Target: a volume per atom of 19.604 Å³ ± 0.030 Å³ for InAg2 (Pmm2), by adjusting the biaxial strain in the (100) plane. Calculations: PBE+D3, CP2K. Settings available for runs: -1.2, 0, +1.2 and +2.4 %. Intermediate values are not covered.

We start at +2.4 % and obtain 19.788 Å³.
Stretching a crystal usually gives it more volume. With the value so far too high, the search continues at 0 %, which yields 19.386 Å³.
A linear estimate from the last two points puts the target near +1.3 %. We run at +1.2 %, the closest setting, and get 19.621 Å³.
This is within the tolerance, so the search ends.